The question is which biaxial strain in the (001) plane gives Li2O (antifluorite) a band gap of 6.487 eV, within 0.010 eV. It was answered by calculations with HSE06 in VASP. Be aware that the structures were not relaxed with the same method. The relaxation was done earlier with PBEsol. Calculations are available only at the following settings: -2, -1, 0, +1 and +2 %.

At 0 %, the starting point, the result is 6.668 eV. The value is above the target. With only one point the direction is not yet known, so we tried -1 % next and got 6.685 eV. That step took the value the wrong way. A run on the other side, at +1 %, yields 6.577 eV. A straight line through the last two runs reaches the target at about +2.7 %. The nearest available setting is +2 %, which gives 6.491 eV. This is within the tolerance of the target, so the search stops here after four runs.